Search over pressure for a chosen isotopically pure lattice thermal conductivity at 300 K of BeTe (zinc blende)

Using PBEsol in GPAW, I searched for the pressure at which BeTe (zinc blende) has an isotopically pure lattice thermal conductivity at 300 K of 174.7 W/(m K), to within 0.4 W/(m K). The available runs cover 0, 0.5, 1, 1.5 and 2 GPa and nothing in between.

The first run, at 1 GPa, gives 180.5 W/(m K). That is too high, and one run does not tell me which way to go, so I try 1.5 GPa next. It gives 181.8 W/(m K). The last step went the wrong way, so I try 0.5 GPa, on the other side. It gives 178.3 W/(m K). The linear estimate from the last two points is −0.53 GPa. I take 0 GPa as the nearest available setting. It gives 174.7 W/(m K). This lies close enough to the target of 174.7 W/(m K), and I stopped after four runs.

I list the runs below in the same order as I carried them out.

| pressure (GPa) | lattice thermal conductivity at 300 K, single isotopes (W/(m K)) |
|---|---|
| 1 | 180.5 |
| 1.5 | 181.8 |
| 0.5 | 178.3 |
| 0 | 174.7 |